For C (diamond), what volume per atom gives a pressure of 6.9 GPa within 2.0 GPa? Calculations with r2SCAN+D4, done in VASP, will tell us. The available settings are 5.558, 5.785, 5.899 and 6.012 Å³. Any answer therefore has to be one of these values.

We begin at 5.785 Å³ and obtain −11.9 GPa. The result so far is too low. Since a smaller volume means a higher pressure, the next setting should lie on the side that corrects this, so we ran 5.558 Å³, which gave 5.8 GPa. That is close enough to the target of 6.9 GPa, and no further runs were needed. In total the search took two runs.